### Screening crystals that contain arsenic by band gap

The task is to find which of 12 crystals that contain arsenic has a band gap of 0.49 eV, within 0.04 eV. The band gap is calculated for one candidate at a time, with LDA in GPAW 26.7.0. All structures had first been relaxed with PBEsol.

The mean atomic mass of every candidate is already known. It is listed below.

```
candidate     structure  mean atomic mass (u)
Ga7As3P4             R3                 59.77
Ca6As3Br2Cl        P31m                 55.04
GaIn3As4          P-4m2                 89.23
Zn3BiAs2P         P-6m2                 83.71
Cr2Cu2AsP          P4mm                 56.16
Al2BSbAs2          Imm2                 56.06
PtAs2              Pa-3                114.97
Al2GaInSbAs3       P2_1                 73.13
GaInAs2           P-4m2                 83.60
Al2InAs3         Cmc2_1                 65.59
FeAs2              Pnnm                 68.56
Rh4AsP             R-3m                 86.26
```

Among crystals that contain arsenic, a higher mean atomic mass mostly goes with a smaller band gap. Earlier results show this. The choice of candidate follows from it.

Ga7As3P4 is calculated first. Its band gap is 1.12 eV.

Too high. The next pick is Zn3BiAs2P, whose mean atomic mass is higher, at 83.71 u. The result is 0.00 eV.

The last two results suggest, on a straight line, a mean atomic mass of about 73.24 u. The nearest candidate still open is Al2GaInSbAs3 (73.13 u). Its result is 0.52 eV.

This is the crystal sought. The search is complete.